The minimum direct gap of InGaZnO4 (R3m) should reach 1.04 eV, within 0.02 eV. The biaxial strain in the (11-20) plane needed for this is found by PBEsol calculations in Quantum ESPRESSO. Runs can be made at -3, -1.5, 0, +1.5 and +3 % and at no other settings.

The run at 0 % comes first and gives 1.18 eV. This is too high, and one run does not show which way to go. A second run at +1.5 % gives 1.05 eV. This is within tolerance of the target, 1.04 eV, and the search ends after two runs.